Which of 8 films that contain antimony has an electron affinity of 4.103 eV, within a tolerance of 0.010 eV? To answer this, the electron affinity is computed for each candidate in turn with PBEsol in VASP 6.6.1. The crystal structures used in these calculations had previously been relaxed with r2SCAN. For each candidate the band gap is known from prior calculations, as set out below.

<table>
<tr><th>candidate</th><th>crystal structure</th><th>film</th><th>band gap (eV)</th></tr>
<tr><td>In6SbAs2P3(10-10)</td><td>P31m</td><td>19.5 Å</td><td>0.455</td></tr>
<tr><td>CdSiSbN(11-20)</td><td>P3m1</td><td>5.9 Å</td><td>0.798</td></tr>
<tr><td>GaSb(10-10)</td><td>wurtzite</td><td>11.4 Å</td><td>0.397</td></tr>
<tr><td>Ga2SbAs(11-20)</td><td>P3m1</td><td>10.6 Å</td><td>0.782</td></tr>
<tr><td>PbSbAsO6(11-20)</td><td>P312</td><td>5.2 Å</td><td>2.959</td></tr>
<tr><td>InSb(110)</td><td>zinc blende</td><td>13.9 Å</td><td>0.461</td></tr>
<tr><td>Al6SbAs3P2(010)</td><td>Cm</td><td>18.2 Å</td><td>1.267</td></tr>
<tr><td>AlGa2In2Sb5(11-20)</td><td>R3m</td><td>9.0 Å</td><td>0.702</td></tr>
</table>

In films that contain antimony, a larger band gap has usually been associated with a smaller electron affinity. This observation, limited to films that contain antimony, guides the order in which candidates are examined.

The search begins with PbSbAsO6(11-20), for which the calculation gives 3.630 eV. As the result is too low, Al6SbAs3P2(010) is chosen next, its band gap of 1.267 eV being smaller. It produces 3.854 eV. Because this value is below the target, the next calculation concerns GaSb(10-10), whose band gap is smaller, at 0.397 eV. It returns 4.099 eV. This crystal is therefore the one sought, and the search concludes.